A volume per atom of 19.0 Å³, within 0.1 Å³, is targeted for SrGaSiH (P3m1) by varying the biaxial strain in the (0001) plane. All runs were made in GPAW 26.7.0 with r2SCAN+D3(BJ). Runs can only be performed at the following settings: -2, -1, 0, +1 and +2 %.

A first calculation was made at +1 %, giving 18.7 Å³.

The value so far is too low. Since stretching a crystal usually gives it more volume, the next run uses +2 %, which gives 19.0 Å³.

With 19.0 Å³ at +2 %, the target of 19.0 Å³ is met. In total, two runs were needed.